# Search over biaxial strain in the (0001) plane for a chosen volume per atom of GaP (wurtzite)

Using PBEsol in the unnamed code, I search for the biaxial strain in the (0001) plane that gives GaP (wurtzite) a volume per atom of 20.11 Å³, with a tolerance of 0.05 Å³. The workflow only runs at a fixed set of settings, so I can choose among -1.5, -0.75, 0, +0.75 and +1.5 % and no other values.

The first run, at +1.5 %, gives 20.59 Å³. The value so far is too high. Since stretching a crystal usually gives it more volume, I moved to +0.75 %, which gave 20.34 Å³. The straight line through the last two results crosses the target at about +0.06 %. At the nearest setting, 0 %, I get 20.10 Å³. That is within the tolerance, so the search stops here.